We search 16 crystals that contain sodium for a volume per atom of 22.9 Å³, within 0.7 Å³, using PBE calculations in SIESTA 5.4.2, one candidate after another.

Each candidate's mean atomic mass is given below. It does not need to be calculated:

```
candidate    structure  mean atomic mass (u)
NaSnP           P6_3mc                 57.56
Na3VO4           I-42m                 22.99
NaGaCd2          F-43m                 79.38
Na2BrCl           R-3m                 40.33
Na3NbS4          I-43m                 36.26
NaLi3C4           Pmm2                 11.48
NaLiAl2Se4      P4/mmm                 49.97
Na8InAg3Pb4      P-6m2                 90.70
NaLiTe2       P6_3/mmc                 71.28
NaLiNbO2            Cm                 30.97
Na2Ca2SbAs        P4mm                 53.80
NaMgSb          P4/nmm                 56.35
Na4RhO4           I4/m                 28.76
K3NaCr2O8        P-3m1                 26.59
Na3CaLuSe4       P-43m                 66.66
Na3CuI4           R-3m                 80.01
```

Earlier results for crystals that contain sodium show that those with a higher mean atomic mass mostly have a larger volume per atom, and this guides the choice. The search begins with Na3CuI4, whose volume per atom is 31.0 Å³. The result is too high, so the search moves to a lower mean atomic mass. For Na2Ca2SbAs, with 53.80 u, the value is 32.9 Å³. Contrary to the rule of thumb, the result for Na2Ca2SbAs lies further from the target, which shows that mean atomic mass is not all that matters. We carry on. Since the result is too high, we pick a crystal with a lower mean atomic mass, namely Na3VO4 (22.99 u), and get 15.5 Å³. Drawing a straight line through the last two results gives a mean atomic mass of about 36.09 u. The closest remaining candidate is Na3NbS4, at 36.26 u, which gives 23.3 Å³. That is within the tolerance, so this crystal is the answer, found after four runs.